The task is to find the uniaxial strain along z that brings the shortest interatomic distance of Al (fcc) to 2.816 Å, within 0.002 Å. Each run is an r2SCAN calculation in the unnamed plane-wave code. Only the settings -3, -2.5, -1, -0.5 and 0 % are open to us.

The starting point is 0 %. There the value is 2.824 Å.

So far the value is too high. We know that stretching a crystal usually moves its atoms apart. The search therefore moves to −0.5 %. The result is 2.817 Å. The target was 2.816 Å. This result lies within the tolerance, so we stop after two runs.